I wanted to find the biaxial strain in the (0001) plane at which NbAlN2 (P-3m1) has a density of 6.06 g/cm³ (tolerance 0.02 g/cm³), so I ran MACE with MACE-MPA-0 at several settings. The settings available to me are -2.4, -1.2, 0, +1.2 and +2.4 %, and nothing in between.

The first calculation was at 0 %. It came out at 6.19 g/cm³.

The value so far was too high. Since stretching a crystal usually lowers its density, I knew which side to go to, and the next run at +2.4 % gave 5.95 g/cm³.

A straight line through the last two runs reaches the target at about +1.3 %. The nearest setting I could use was +1.2 %, and it gave 6.07 g/cm³.

This is close enough to 6.06 g/cm³, and the search ended with that run.

I have put all of these runs in a table below, in the order they were done.

| strain (%) | density (g/cm³) |
|---|---|
| 0 | 6.19 |
| 2.4 | 5.95 |
| 1.2 | 6.07 |